**Hf4Nb2C3N3 (Pm): setting maximum zone-centre vibration frequency by share of Hf replaced by Zr**

This search looks for the share of Hf replaced by Zr at which the maximum zone-centre vibration frequency of Hf4Nb2C3N3 (Pm) comes to 631.81 cm⁻¹, to within 1.00 cm⁻¹. PET-OMat-S calculations, run in UPET 0.3.1. Runs are possible only at 0, 25, 50, 75 and 100 %.

At 25 % the result is 635.64 cm⁻¹.

Too high, and the direction is not yet known. Second run at 0 %: 643.98 cm⁻¹.

Wrong direction. Switching to 75 % gives 619.62 cm⁻¹.

The target lies between the results at 25 % and 75 %. Next run at 50 %: 631.94 cm⁻¹.

The target is met within tolerance after four runs. No further runs.

For exactly 631.81 cm⁻¹, interpolation gives about 50.3 %.